# Selection of a candidate from crystals that contain silicon on the basis of density

The aim of this search is to identify, among 11 crystals that contain silicon, one whose density equals 7.0 g/cm³ to within 0.3 g/cm³. Each candidate was calculated individually with MACE at the MACE-MPA-0 level.

The table below lists the candidates together with their mean atomic mass, which is known in advance.

| candidate | mean atomic mass (u) |
|---|---|
| YNbSi2O8 (I-4m2) | 30.50 |
| NiPd3Pt2Si2Ge (Pm) | 99.66 |
| SiGeSn2O8 (Pmmn) | 38.84 |
| Si2CN4 (Aea2) | 17.74 |
| Co3NiRuSi10 (Imm2) | 41.16 |
| TiSiO4 (P2_1) | 23.32 |
| TiSiN2O (Cc) | 23.99 |
| Pd6SiGe2 (P-62m) | 90.21 |
| Co2PdPtSi4 (Pm) | 66.46 |
| HfSiGeSnO8 (P2) | 43.83 |
| Hf4TiSi2SnO16 (P-4m2) | 49.70 |

Previous results for crystals that contain silicon show a general tendency for the density to be higher when the mean atomic mass is higher, and candidates were chosen with this in mind.

For Pd6SiGe2, taken first, the result is 9.9 g/cm³.

This is too high, so a crystal with a lower mean atomic mass was chosen next: Co2PdPtSi4, with a mean atomic mass of 66.46 u. It gives 8.3 g/cm³.

From the last two results, a linear estimate gives a mean atomic mass of approximately 47.16 u. Among the candidates not yet calculated, Hf4TiSi2SnO16 (49.70 u) is nearest, and its value is 6.9 g/cm³.

Its value matches the target of 7.0 g/cm³ within the tolerance, so this is the crystal being looked for.